This section finds the biaxial strain in the (0001) plane at which PdPtSi (P-62m) has a volume per atom of 14.703 Å³, within 0.006 Å³. The runs use SevenNet-l3i5 in SevenNet 0.13.0. The calculations cover only the settings -1.5, -1, -0.5 and 0 %.

The first run, at 0 %, gives 14.749 Å³. So far the value is too high. It is known that stretching a crystal usually gives it more volume. The search therefore moves to -0.5 %, which gives 14.721 Å³. A straight line through the last two points crosses the target at about -0.82 %. The run at -1 %, the nearest setting, gives 14.691 Å³. The best available setting is -1 %, with 14.691 Å³. It is not within the tolerance of the target, 14.703 Å³. The target falls between the results of the neighbouring settings -1 % and -0.5 %. Interpolating linearly between them gives about -0.80 %.